The aim is to find the biaxial strain in the (001) plane at which the maximum atomic spin moment of BaCo2Bi2O (P4/mmm) reaches 1.298 μB within 0.005 μB. Each run uses PBE in VASP. Only the settings -2.25, -1.5, -0.75 and 0 % are available for calculation.

Starting at 0 %, the result is 1.395 μB.
At the starting setting, which lies at one end of the range, the value came out too high. All remaining candidates lie on one side of this setting. Of these, -1.5 % was run next. Its result is 1.334 μB.
From a straight line through the last two results, the target lies at about -2.39 %. The next run is at -2.25 % and gives 1.298 μB.
This is within the tolerance. The search is complete.